This search aims to identify, among 14 crystals of three elements, one whose elastic constant C13 equals 127.25 GPa within 5.00 GPa. The elastic constant C13 of each candidate is computed individually with SevenNet-0 in SevenNet 0.13.0.

The volume per atom of each candidate is known from earlier calculations and is listed below.

```
candidate          volume per atom (Å³)
Hg2SnF6 (P-31m)                   17.62
RuWO4 (I4_1md)                    11.50
RbTaN2 (R-3m)                     14.96
Ga4InN5 (R3m)                     12.56
TaAsO5 (P4/nmm)                   13.31
GaAlAs2 (R3m)                     23.64
Co2RhMo (P3m1)                    13.06
NiCuIr2 (P-6m2)                   13.06
Ti4CN2 (I4/mmm)                   11.02
AlCoCu2 (P-3m1)                   12.36
NiCuRh (P3m1)                     12.64
ThCo2Ge2 (P4/nmm)                 16.68
Ni3PdSi2 (P-3m1)                  11.85
Al3CuAg (P3m1)                    16.61
```

Among crystals of three elements, earlier results indicate that a larger volume per atom mostly goes with a lower elastic constant C13. The search uses this as a guide.

The first candidate is RuWO4, with a calculated elastic constant C13 of 205.73 GPa. Because the result lies above the target, the choice falls on a crystal with a larger volume per atom, namely Al3CuAg (16.61 Å³). The calculated value is 79.18 GPa. A linear estimate through the last two points indicates a volume per atom of about 14.67 Å³ for the target. The remaining candidate nearest to this is RbTaN2, at 14.96 Å³, which gives 57.05 GPa. The result for RbTaN2 moved away from the target, contrary to the rule of thumb, which shows that the volume per atom is not the only factor. The search continues. Because the result lies below the target, the choice falls on a crystal with a smaller volume per atom, namely Ni3PdSi2 (11.85 Å³). The calculated value is 158.06 GPa. From the last two results, a straight line gives a volume per atom of about 12.80 Å³ as the estimate for the target. The candidate closest to it among those remaining is NiCuRh (12.64 Å³), for which the calculation gives 125.29 GPa. This crystal is therefore the one sought, and the search ends here.